### Which of the crystals of space group Cm has the wanted maximum zone-centre phonon frequency without LO shift

This entry looks for a maximum zone-centre phonon frequency without LO shift of 232 cm⁻¹, to within 9 cm⁻¹, among 11 crystals of space group Cm, calculating one candidate at a time with PET-OMat-S+D3(BJ) in UPET 0.3.1.

Known mean atomic mass for all candidates:

| candidate | mean atomic mass (u) |
|---|---|
| TaNb2Sb3 | 122 |
| WMo3Se2S6 | 68 |
| Al2Ga5InAs8 | 70 |
| AlGa5As2P4 | 54 |
| SiGe5P6 | 48 |
| Al2Ga5InSb8 | 93 |
| Al4GaSb4As | 74 |
| Sb4Te3S3 | 97 |
| In8Te2Se3S3 | 94 |
| Si7SnC8 | 26 |
| Cd5HgSeS5 | 83 |

For crystals of space group Cm, past results show a higher mean atomic mass usually together with a lower maximum zone-centre phonon frequency without LO shift. Candidates are picked accordingly.

The search starts with In8Te2Se3S3, whose maximum zone-centre phonon frequency without LO shift comes out at 272 cm⁻¹.

Above target, so the next pick is Sb4Te3S3, whose mean atomic mass, 97 u, is higher. Result: 235 cm⁻¹.

This is the crystal we were looking for, so the search stops here.